**Screening crystals of space group P-42m for a target density**

For 11 crystals of space group P-42m, the aim is to find one with a density of 6.128 g/cm³ (tolerance 0.100 g/cm³). The density was obtained one candidate at a time, using PBEsol in GPAW.

Values of mean atomic mass are known in advance for all candidates and are shown below.

```
candidate    mean atomic mass (u)
Cu3AsSe2S2                   61.0
Ga5CuTe8                    102.4
TaCuAg2Se4                   97.0
Mg2CdCu3As4                  65.1
Ag2AuAsS4                    77.0
Si14GeSn                     36.5
Mg2CdCu3Sb4                  83.9
Mn3NiF8                      31.3
SrLiAlIn2P4                  52.8
Mg2CdCu3P4                   47.6
Li2VCuS4                     32.1
```

The choice was guided by a trend seen in earlier results for crystals of space group P-42m: a higher mean atomic mass mostly comes with a higher density.

The search begins with Li2VCuS4. Its density comes out as 2.282 g/cm³. Too low a value is obtained, so the search moves to a higher mean atomic mass. TaCuAg2Se4, at 97.0 u, gives 6.170 g/cm³. This crystal is thus the one that was sought, found after two runs.